This section searches for the share of Te replaced by Se that gives BaTe (rock salt) a density of 5.037 g/cm³, within 0.008 g/cm³, using MACE-MPA-0+D3(BJ) in MACE. The available settings are 0, 25, 50, 75 and 100 %. Calculations at any other setting cannot be requested.

The search begins with a run at 0 %, which gives 5.147 g/cm³. With the first result too high and the first setting already at the edge of the range, there is only one direction left to search. Running 25 % next gives 5.112 g/cm³.

The linear estimate from the last two runs is about 79 %, so the next run is at 75 %, the nearest available setting. It gives 5.038 g/cm³. Since this is close enough to 5.037 g/cm³, within the tolerance, no further runs are needed. The search took three runs in total.